The search concerns 12 bismuth-doped crystals that contain tin, and the goal is a change in volume per atom of 1.1 %, within 0.1 %. With r2SCAN in the unnamed code, the candidates are calculated one at a time. Earlier calculations give the distance to the site's neighbours of each candidate, as listed in the following table.

```
candidate    crystal structure                      defect  mean distance to neighbours (Å)
Si3Ge2SnC2                P3m1  Bi-doped, cell of 32 atoms                             2.56
ZnCuAgSnSe4                I-4  Bi-doped, cell of 32 atoms                             2.76
Si4GeSn3                 P-43m  Bi-doped, cell of 32 atoms                             2.75
In3Au2Sn                   R3m  Bi-doped, cell of 24 atoms                             2.94
CdSnAs2                  P-4m2  Bi-doped, cell of 32 atoms                             2.88
Na3Sn                   I4/mmm  Bi-doped, cell of 32 atoms                             3.39
Cu2HgSnSe4               I-42m  Bi-doped, cell of 40 atoms                             2.79
Sr2SnO4                   Cmce  Bi-doped, cell of 28 atoms                             2.20
Zn2Sn2Sb3As                 C2  Bi-doped, cell of 32 atoms                             2.82
Si9Sn5                     R3m  Bi-doped, cell of 42 atoms                             2.76
Cu2ZnSnSe4               I-42m  Bi-doped, cell of 32 atoms                             2.68
SrSnS3                    Pnma  Bi-doped, cell of 40 atoms                             2.74
```

Previous results for bismuth-doped crystals that contain tin indicate that a larger distance to the site's neighbours mostly comes with a smaller change in volume per atom. Candidates are chosen with this in mind.

Calculated first, Bi-doped Cu2ZnSnSe4 has a change in volume per atom of 1.8 %. With the last value too high, Bi-doped CdSnAs2 is taken next, as its distance to the site's neighbours (2.88 Å) is larger. The calculation yields 1.9 %. Against expectation, the calculation for Bi-doped CdSnAs2 leads away from the target. Since the distance to the site's neighbours does not account for everything, more candidates have to be tried. Being too high, the value points to a larger distance to the site's neighbours. Accordingly, Bi-doped In3Au2Sn (2.94 Å) is calculated next, giving 1.1 %. The crystal sought is therefore this one, found within the tolerance of the target after three runs.